The question was at which share of P replaced by N the shear modulus of GaP (zinc blende) would be 64.50 GPa, with a tolerance of 3.00 GPa. It was answered by runs with PET-OMAD-S in UPET. The runs were restricted to the following settings: 0, 25, 50, 75 and 100 %.

At 75 %, the starting point, the result was 78.29 GPa. With the result too high and no direction yet known, the next run was placed at 25 %. It gave 55.71 GPa. From the last two runs, a linear estimate placed the target at roughly 44 %. The nearest setting available was 50 %, which gave 65.31 GPa. This lay within the tolerance, and no further settings were tried.